The mean nearest-neighbour distance of crystals that contain lanthanum and the choice of a crystal

Calculations with r2SCAN in GPAW, one candidate at a time, are to find which of 14 crystals that contain lanthanum has a mean nearest-neighbour distance of 3.401 Å within 0.060 Å. The table gives the known mean atomic mass of each candidate.

```json
[
  {"candidate": "Ca2LaSiP", "structure": "P4mm", "mean atomic mass (u)": 55.6},
  {"candidate": "LaYCu2O4", "structure": "P2/m", "mean atomic mass (u)": 52.4},
  {"candidate": "LaOs4As12", "structure": "Im-3", "mean atomic mass (u)": 105.8},
  {"candidate": "LaAuO3", "structure": "cubic perovskite", "mean atomic mass (u)": 76.8},
  {"candidate": "LaLuAl2O6", "structure": "P-3m1", "mean atomic mass (u)": 46.4},
  {"candidate": "LaYRh2As2", "structure": "Imm2", "mean atomic mass (u)": 97.2},
  {"candidate": "LaAl2BiO6", "structure": "R32", "mean atomic mass (u)": 49.8},
  {"candidate": "LaIn3", "structure": "Cu3Au type", "mean atomic mass (u)": 120.8},
  {"candidate": "SrLaAuSi3", "structure": "Amm2", "mean atomic mass (u)": 84.6},
  {"candidate": "LaRhSi3", "structure": "I4mm", "mean atomic mass (u)": 65.2},
  {"candidate": "La5LuO9", "structure": "P3m1", "mean atomic mass (u)": 67.6},
  {"candidate": "La3CdHg2", "structure": "P-3m1", "mean atomic mass (u)": 155.1},
  {"candidate": "NaLaHf2O6", "structure": "P4/mmm", "mean atomic mass (u)": 61.5},
  {"candidate": "La2AlFeSe6", "structure": "Fm-3m", "mean atomic mass (u)": 83.4}
]
```

Among crystals that contain lanthanum, a higher mean atomic mass has mostly come with a larger mean nearest-neighbour distance in earlier results, which guides the selection. Starting with LaYRh2As2, the result is 2.655 Å. Since the result is too low, La3CdHg2 is taken next, with its higher mean atomic mass of 155.1 u. It gives 3.341 Å. With this value inside the tolerance, the search is complete after two runs.